Candidates are calculated one after another until one has a transverse speed of sound of 3.036 km/s, within 0.100 km/s. The pool holds 12 crystals of space group P4/mmm. The method is r2SCAN in VASP. Each candidate has a volume per atom from earlier calculations. These values are collected in the table.

| candidate | volume per atom (Å³) |
|---|---|
| CaTaNO2 | 12.81 |
| NbRu | 15.78 |
| AlNi | 11.72 |
| HgCdTe2 | 28.25 |
| NaLaBiI | 35.87 |
| NaLaAsI | 31.43 |
| NiPt2Sn | 15.20 |
| CoSiGe | 13.52 |
| HfTaC2 | 11.71 |
| LaPd2Sn | 21.44 |
| K2TaNbO6 | 12.92 |
| MnFe | 10.17 |

The choice of candidate follows a rule for crystals of space group P4/mmm. In earlier results, a larger volume per atom mostly came with a lower transverse speed of sound.

For NaLaAsI, the first candidate, the transverse speed of sound is 2.315 km/s. A result that is too low calls for a smaller volume per atom. The candidate HgCdTe2 has 28.25 Å³. It yields 1.623 km/s. The result for HgCdTe2 moved away from the target. This runs against the rule of thumb. So the volume per atom is not all that counts. The search goes on. A result that is too low calls for a smaller volume per atom. The candidate NbRu has 15.78 Å³. It yields 2.431 km/s. This is below the target. The next candidate should have a smaller volume per atom. The choice is HfTaC2 (11.71 Å³), which gives 4.048 km/s. The linear estimate from the last two results is a volume per atom of roughly 14.26 Å³. CoSiGe, with 13.52 Å³, is the closest of those left, and its result is 3.064 km/s. This result meets the target of 3.036 km/s. The search ends with this crystal.